The question is which of 11 crystals of space group I4/mmm has a volume per atom of 18.9 Å³, within 0.3 Å³. The volume per atom is calculated for one candidate at a time with PBE in GPAW 26.7.0.

The candidates are listed with their known mean atomic mass.

| candidate | mean atomic mass (u) |
|---|---|
| YPd2Si2 | 71.6 |
| YOs2Si2 | 105.1 |
| Cs2SnI4Cl2 | 107.0 |
| Ti3Nb | 59.1 |
| YNi2Si2 | 52.5 |
| VSi2 | 35.7 |
| MgFe2B2 | 31.5 |
| Al3Ni | 34.9 |
| Co2NiSi6 | 38.3 |
| Cs2CuF4 | 57.9 |
| YPt2Si2 | 107.0 |

Among crystals of space group I4/mmm, a higher mean atomic mass has mostly been found together with a larger volume per atom in earlier results. The choice of the next candidate was guided by this. For Co2NiSi6, the first candidate, a volume per atom of 13.0 Å³ is calculated. With the result below the target, Cs2CuF4 is calculated next, as its mean atomic mass of 57.9 u is higher. This yields 20.0 Å³. Fitting a straight line to the last two results gives a mean atomic mass of about 54.8 u. So YNi2Si2 is next, at 52.5 u. Its result is 15.1 Å³. Search outcome: no match. According to the guiding rule and the values computed so far, the wanted crystal should have a mean atomic mass in the range 52.5 u to 57.9 u. No candidate left untested falls within this range. The closest value, 20.0 Å³, was given by Cs2CuF4.